Finding the shear strain between [0001] and [1-100] at which Sc4InN5 (R-3m) reaches a target mean nearest-neighbour distance

Calculations with PBEsol in VASP 6.6.1 are used to find the shear strain between [0001] and [1-100] at which the mean nearest-neighbour distance of Sc4InN5 (R-3m) equals 2.223 Å to within 0.002 Å. Only the settings 0, +1.12, +2.25 and +3.38 % were available for the runs.

A first run is made at 0 % and gives 2.244 Å. A value that is too high at an end of the range leaves just one direction to go. So the search moves to +1.12 %. This run gives 2.233 Å. According to a linear estimate from the last two runs, the target lies near +2.1 %. The closest available setting, +2.25 %, gives 2.222 Å. With this value inside the tolerance, the search is complete after three runs.